Among 9 crystals of space group Pmm2, we want one whose maximum zone-centre phonon frequency without LO shift is 245 cm⁻¹, within 30 cm⁻¹. The maximum zone-centre phonon frequency without LO shift comes from MACE-MPA-0+D3(BJ) calculations in MACE 0.3.16, one crystal at a time. We already know the mean atomic mass of all candidates. The table gives it.

| candidate | mean atomic mass (u) |
|---|---|
| ZrHfSeO3 | 66.1 |
| InB3PN3 | 27.5 |
| ZrTiSn2O6 | 47.3 |
| TaNb3Sb4 | 118.3 |
| GaB3PN3 | 21.9 |
| AlInSbAs | 84.6 |
| ScNbPb2O6 | 64.8 |
| AlB3PN3 | 16.6 |
| Al2GaInSb4 | 90.7 |

Earlier results for crystals of space group Pmm2 show a pattern. Those with a higher mean atomic mass mostly have a lower maximum zone-centre phonon frequency without LO shift. This guides our choice. Candidate 1 is AlB3PN3. We get a maximum zone-centre phonon frequency without LO shift of 1113 cm⁻¹. The result is too high, so we go to a higher mean atomic mass. The next candidate is Al2GaInSb4 (mean atomic mass 90.7 u). We get 297 cm⁻¹. The result is too high. Next comes a crystal with a higher mean atomic mass. We take TaNb3Sb4 (118.3 u) and get 235 cm⁻¹. So this crystal is the one we wanted. We stop.